Target: Young's modulus of 199.2 GPa, tolerance 9.0 GPa. Candidates: 11 crystals that contain indium. Method: PBEsol. Program: the unnamed code. Calculations are made one candidate at a time. For each candidate, the formation energy from earlier calculations is as follows.

```
candidate           formation energy (eV/atom)
Ga3In2As5 (C2)                         −0.2597
Al3Ga2InSb6 (Pm)                       −0.1033
Ga2InSb3 (Imm2)                        −0.0972
In2AsP (P-4m2)                          0.0733
Lu3InN4 (I4/mmm)                       −1.3801
GaIn2B5N8 (Pm)                         −0.4379
InCu3O2 (R-3m)                         −0.4196
Al3InSb3As (R3m)                       −0.1487
In2Rh (P4/mmm)                         −0.3259
AlGa3In2As6 (P3m1)                     −0.2677
Hf3InN4 (Pm-3m)                        −1.2282
```

Earlier results for crystals that contain indium show that those with a higher formation energy mostly have a lower Young's modulus. This guides the choice of candidates.

1. Candidate 1: Lu3InN4. Calculated Young's modulus: 313.0 GPa.
2. Above target. Selecting a higher formation energy: Hf3InN4, formation energy −1.2282 eV/atom, result 302.2 GPa.
3. Since the value exceeds the target, the search moves to a higher formation energy. GaIn2B5N8, at −0.4379 eV/atom, gives 196.7 GPa.

The result agrees with the target of 199.2 GPa within the tolerance. This crystal is therefore the one sought, found after three runs.